We want the strain along [0001] under uniaxial stress at which AlInCu2O4 (R-3m) has a minimum direct gap of 1.344 eV, to within 0.010 eV. The runs use PBE in VASP. The geometries come from an earlier relaxation with PBEsol, not from the method used for the values. The available settings are 0, +1, +2 and +3 %. There are no runs at any other setting.

At 0 %, the result is 1.422 eV.

We started at one end of the settings and landed too high. So the search continues on the only side left, with +1 %, giving 1.345 eV.

That is close enough to 1.344 eV, within the tolerance, so the search ends after two runs.